Target: a longitudinal speed of sound of 7.8 km/s, within 0.2 km/s, among 12 crystals of space group I-42m. Each candidate is calculated in turn using SevenNet-l3i5 in SevenNet. Earlier calculations give the following mean nearest-neighbour distance for each candidate.

```json
[
  {"candidate": "ZrCdCu2Se4", "mean nearest-neighbour distance (Å)": 2.51},
  {"candidate": "NaMn2InSe4", "mean nearest-neighbour distance (Å)": 2.61},
  {"candidate": "TiCdCu2Se4", "mean nearest-neighbour distance (Å)": 2.47},
  {"candidate": "NaMn2InS4", "mean nearest-neighbour distance (Å)": 2.48},
  {"candidate": "Al4CN2O", "mean nearest-neighbour distance (Å)": 1.92},
  {"candidate": "MgZnHg2Se4", "mean nearest-neighbour distance (Å)": 2.60},
  {"candidate": "Fe2Co5NiPt8", "mean nearest-neighbour distance (Å)": 2.56},
  {"candidate": "Th4AsP3Te4", "mean nearest-neighbour distance (Å)": 3.03},
  {"candidate": "Li4VMnCo2P4", "mean nearest-neighbour distance (Å)": 2.38},
  {"candidate": "HfCu2HgS4", "mean nearest-neighbour distance (Å)": 2.38},
  {"candidate": "Th4As3PTe4", "mean nearest-neighbour distance (Å)": 3.07},
  {"candidate": "Al4SeCN2", "mean nearest-neighbour distance (Å)": 2.00}
]
```

The choice is guided by earlier results for crystals of space group I-42m: where the mean nearest-neighbour distance is larger, the longitudinal speed of sound is mostly lower.

The first candidate is Al4CN2O, with a longitudinal speed of sound of 9.7 km/s. That is too high. The next candidate has a larger mean nearest-neighbour distance: Li4VMnCo2P4 (2.38 Å), which gives 5.8 km/s. Below target. Next is Al4SeCN2, whose mean nearest-neighbour distance is smaller, at 2.00 Å. It returns 7.8 km/s. Close enough to 7.8 km/s, so this crystal is the one looked for.